This memo describes a search for the pressure at which Si3GeO8 (Fmm2) has a volume per atom of 17.443 Å³, within 0.080 Å³. Each run is a calculation with PET-MAD-S 1.6 in UPET 0.3.1. Runs are possible at 0, 3, 6 and 12 GPa and at no other setting.

At 0 GPa, the first calculation gives 18.294 Å³. With the result too high, the choice of the next setting follows from the fact that pressure lowers the volume per atom. Running 3 GPa gives 17.865 Å³. A linear estimate from the last two runs puts the target at about 6.0 GPa. We run the nearest available setting, 6 GPa, and get 17.473 Å³. This is within the tolerance, so the search ends here after three runs.